The target was a density of 11.16 g/cm³, with a tolerance of 0.20 g/cm³, and the candidates were 16 crystals that contain ruthenium. Each run used PBE in the unnamed plane-wave code and covered a single candidate.

The known mean atomic mass of each candidate is given below.

| candidate | structure | mean atomic mass (u) |
|---|---|---|
| Sr2RuGeO6 | I4/m | 44.5 |
| Pt3Ru5 | Pmm2 | 136.3 |
| ZrRuPb2O6 | P4/mmm | 70.3 |
| La2AlRuO6 | I4/m | 50.2 |
| HfRuPb2O6 | C2/m | 79.0 |
| TiIr2RuO8 | Pmmm | 55.1 |
| Co5Ru3Si2Ge2 | Pmm2 | 66.6 |
| HfRuN2 | P-6m2 | 76.9 |
| Ru3Mo | Fm-3m | 99.8 |
| YRu2P2 | I4/mmm | 70.6 |
| BaCaRuO4 | I4mm | 48.9 |
| IrRu7Si6Ge2 | Pm | 75.8 |
| LaDyRu6C4 | P6/mmm | 79.7 |
| Ba2RuSnO6 | P4/mmm | 59.0 |
| BaRu2SnO6 | Imm2 | 55.4 |
| TiTaNb5Ru7 | Amm2 | 100.1 |

For crystals that contain ruthenium, earlier results indicated that a higher mean atomic mass mostly went with a higher density. We used this to choose among the candidates. The search started with Ba2RuSnO6. Its density was 7.06 g/cm³. The last value fell short of the target, so Ru3Mo, with its higher mean atomic mass of 99.8 u, was calculated next, giving 11.27 g/cm³. This crystal fell within the tolerance, so the search was complete after two runs.